We go through 10 films that contain arsenic one at a time, computing the ionisation energy with r2SCAN in VASP, until one lands within 0.050 eV of 5.294 eV. For each candidate, the band gap is already known from earlier calculations. The table collects these values.

```
candidate           crystal structure    film  band gap (eV)
Al2GaAs2P(010)                   Imm2  11.9 Å           1.43
GaAlAs2(010)                       Cm   4.0 Å           2.21
GaAs(11-20)                  wurtzite   6.1 Å           1.15
GaInBiAs(11-20)                   R3m   6.6 Å           0.39
GaIn3Sb2As2(010)                   Cm  11.0 Å           0.77
In6SbAs2P3(10-10)                P31m  13.0 Å           1.16
BiAsSe(110)                      Pnma   8.7 Å           1.11
Ga2In3As3P2(11-20)                R3m   8.2 Å           1.47
CsCd4As3(11-20)                  R-3m   6.7 Å           0.28
KAsF6(11-20)                      R-3  11.1 Å           6.34
```

Among films that contain arsenic, a larger band gap mostly goes with a higher ionisation energy, according to earlier results. The search uses this to pick candidates.

Starting candidate GaAlAs2(010). Result: 5.861 eV. We need a lower value and turn to Ga2In3As3P2(11-20), with a smaller band gap of 1.47 eV. It returns 5.298 eV. That matches 5.294 eV, and the search ends with this crystal after two runs.